### Determination of the biaxial strain in the (001) plane that gives WP (Pnma) the required volume per atom

The question addressed here is which biaxial strain in the (001) plane gives WP (Pnma) a volume per atom of 14.422 Å³, with a tolerance of 0.020 Å³. The answer is obtained from PET-OMAD-S calculations in UPET. The set of admissible settings is restricted to 0, +0.75, +1.5 and +2.25 %.

At 0 %, the starting point, the calculation returns 14.297 Å³. At this stage the result is too low. It is known that stretching a crystal usually gives it more volume. The search therefore moves to +1.5 %, where the calculated value is 14.546 Å³. Fitting a straight line to the two most recent runs gives an estimate of about +0.75 %. The nearest setting that can be used is +0.75 %, where the result is 14.417 Å³. This result is within the tolerance, and the search ends after three runs.